In this example, the pressure is sought at which the lattice parameter a of WMoN2 (P-3m1) reaches 2.804 Å, within 0.002 Å. The question is answered by calculations with r2SCAN in VASP. The choice of settings is limited, since a run can be set up only at 0, 4, 8 and 16 GPa.

At 0 GPa, the first run gives 2.845 Å. The result obtained so far is too high. This can be corrected by using the fact that pressure usually shortens the lattice parameters. On that basis 8 GPa is chosen, giving 2.823 Å. By a linear estimate through the last two points, about 14.9 GPa would be needed. The run is therefore made at 16 GPa, the nearest available setting, and gives 2.804 Å. The result is close enough to the target, 2.804 Å, and no further runs are needed. In total, three runs were made.